Search over strain along [1-100] under uniaxial stress for a chosen band gap of AlB5N6 (P3m1)

At which strain along [1-100] under uniaxial stress does the band gap of AlB5N6 (P3m1) come to 0.89 eV, within 0.02 eV? The search answers this with GFN1-xTB calculations in tblite. Calculations are available only at -2, -1, 0, +1 and +2 %.

The search starts at 0 %. The result is 0.83 eV. The target is higher than this. To learn which way to go, a second run is made at -1 %. It yields 0.70 eV. The last change increased the distance to the target. The search switches to +2 %. The result is 0.96 eV. The straight line through the last two points gives +1.2 %. The nearest possible setting is +1 %. There the value is 0.90 eV. At +1 % the value of 0.90 eV lies close enough to 0.89 eV. The search stops after four runs.